Finding the thickness of a hydrogen-capped film with (111) faces that gives Si (diamond) a target electron affinity

Using r2SCAN in VASP, the thickness of a hydrogen-capped film with (111) faces was adjusted from run to run to bring the electron affinity of Si (diamond) to 3.71 eV, within 0.02 eV. The available settings are limited to 6.3, 9.4, 12.6 and 15.7 Å.

The search begins at 6.3 Å, which yields 3.41 eV. An undershoot at the very first run, which used the outermost setting, leaves a single direction open. Moving one step in that direction, to 12.6 Å, gives 3.71 eV. This meets the target within the tolerance, and the search finished after two runs.